Finding a target formation energy among crystals that contain zinc

Among 11 crystals that contain zinc, we want one whose formation energy is −0.6434 eV/atom, within 0.0700 eV/atom. The formation energy is calculated for each candidate in turn, with PBE in the unnamed code.

From earlier calculations, the candidates have the following values of mean nearest-neighbour distance:

| candidate | structure | mean nearest-neighbour distance (Å) |
|---|---|---|
| ZnCu2PbS4 | I-4 | 2.3566 |
| ZnSO4 | F-43m | 1.5541 |
| Mg2ZnCdS4 | Cm | 2.4232 |
| Zn4HgSnS6 | P-3m1 | 2.5784 |
| ZnSiO3 | R-3 | 1.8325 |
| ZnSn2Te2Se | P3m1 | 2.8360 |
| Y2ZnPt | P4/mmm | 3.0456 |
| ZrTiZn2O6 | C2/m | 1.9572 |
| ZnNiAgPd | Cm | 2.6625 |
| Zn3Cd8HgSe10S2 | P1 | 2.5555 |
| Mg2Zn2SeS3 | P3m1 | 2.4178 |

Within crystals that contain zinc, the formation energy is mostly higher when the mean nearest-neighbour distance is larger, based on earlier results. We lean on that here. The first candidate is ZnSn2Te2Se, and its formation energy comes out at −0.2869 eV/atom. Too high. Next is Zn4HgSnS6, whose mean nearest-neighbour distance is smaller at 2.5784 Å, and it gives −0.3844 eV/atom. A linear estimate from the last two points lands at about 1.8941 Å for mean nearest-neighbour distance. The closest remaining candidate is ZnSiO3 (1.8325 Å), which gives −2.1077 eV/atom. The straight line through the two most recent results hits the target at about 2.4663 Å in mean nearest-neighbour distance. Nearest remaining is Mg2ZnCdS4, at 2.4232 Å, giving −1.0747 eV/atom. Below target, so on to Zn3Cd8HgSe10S2, where the mean nearest-neighbour distance is larger (2.5555 Å). It gives −0.6075 eV/atom. This crystal fits the requirement, which wraps up the search after five runs.